Finding the strain along [1-100] under uniaxial stress at which ZnS (P3m1) reaches a target volume per atom

I looked for the strain along [1-100] under uniaxial stress that brings the volume per atom of ZnS (P3m1) to 19.677 Å³, within 0.010 Å³, using r2SCAN in VASP 6.6.1 and trying one setting after another. I should add that I can only run the calculations at 0, +0.8, +1.6 and +2.4 % and at nothing in between.

To begin with I tried +2.4 %, which gave 19.751 Å³.

The value so far was too high, and since stretching a crystal usually gives it more volume, the next setting had to lie on the side that corrects this. I chose +1.6 %, which gave 19.678 Å³. Since this lies within the tolerance, the search was complete after two runs.